The runs below search 9 crystals that contain selenium for one with a band gap of 2.10 eV, within 0.03 eV. Candidates are taken in turn, and each is calculated with B3LYP in PySCF. Structural relaxation was done in a separate, earlier step with PBEsol, and the values here were computed on the resulting structures.

Before any calculation of the target property, the mean atomic mass of every candidate was already available, as listed below.

```
candidate	structure	mean atomic mass (u)
Y2CdSe4	P3m1	86.6
Cd2SeS	P3m1	84.0
ZnCdSe2	P3m1	83.9
K3BaSe2Cl	P4/mmm	64.0
K3BaSe2Br	P4/mmm	70.4
K3BaSe2I	P4/mmm	77.1
HgSe	zinc blende	139.8
Pb2TeSe	R-3m	155.2
Cd2TeSe	R3m	107.8
```

Since earlier results for crystals that contain selenium show that those with a higher mean atomic mass mostly have a smaller band gap, the mean atomic mass served as a guide in choosing the next candidate.

A first calculation, for Pb2TeSe, returns 1.48 eV. That result is too low, so the next candidate is a crystal with a lower mean atomic mass: HgSe, whose mean atomic mass is 139.8 u. It gives 0.00 eV. The result for HgSe moved away from the target, against the rule of thumb, which shows that the mean atomic mass is not all that matters. The search continues from here. Being below the target, this calls for a lower mean atomic mass. The next candidate is therefore K3BaSe2Br, whose mean atomic mass of 70.4 u leads to 2.06 eV. From a straight line through the previous two points, the target should correspond to a mean atomic mass of about 69.1 u. The candidate nearest to this is K3BaSe2Cl, with 64.0 u, which gives 2.11 eV. This crystal is therefore the one the search was looking for, found after four runs.